## Adjusting the number of layers to set the electron affinity of MoS2 (P6_3/mmc)

This search aims to find the number of layers at which MoS2 (P6_3/mmc) attains an electron affinity of 4.28 eV, to within 0.01 eV, using PBEsol calculations in CP2K. All structures had previously been relaxed with PBE+D3(BJ), a different method from the one used for the properties. Only the settings 1, 2, 3 and 4 layers were available for the calculations, and any answer must be drawn from them.

The search opens with a run at 3 layers, which gives 4.37 eV.

The value is too high. Because one run cannot indicate the direction, a second one at 1 layer is needed, and it gives 4.17 eV.

The target lies between the results at 1 layer and 3 layers, so the next run is at 2 layers, between the two. It gives 4.28 eV.

This lies within the tolerance, so the search ends here.